Sought here is the biaxial strain in the (111) plane that gives Si3N4 (I-43d) an in-plane stress of 8.28 GPa within 2.00 GPa. The values come from PBE in the unnamed code. At settings other than -3, -1.5, +1.5 and +3 %, no runs can be done.

At -3 %, the first run gives -19.20 GPa. The value so far is too low. Since more stretching needs more tensile stress, the next run moves to -1.5 %, which gives -9.27 GPa. Following a straight line through the last two runs leads to about +1.2 %. At +1.5 %, nearest to that, the result is 8.53 GPa. The target of 8.28 GPa is met within the tolerance, and the search is complete after three runs.